For TiNb4VN6 (Pmm2), the pressure is sought at which its volume per atom comes to 10.047 Å³, within 0.020 Å³, by means of PET-OMAD-S calculations performed with UPET. Calculations are available only at 0, 4, 8 and 12 GPa, so the answer can be given only in terms of these settings.

The first run, at 12 GPa, gives 9.660 Å³. It is established that pressure lowers the volume per atom. As the value found up to this point is too low, the search continued at 4 GPa, where the calculation gave 9.904 Å³. A linear estimate from the two latest runs gives about -0.7 GPa for the target, and the nearest available setting, 0 GPa, produces 10.039 Å³. The result is thus within the tolerance, which concludes the search after three runs.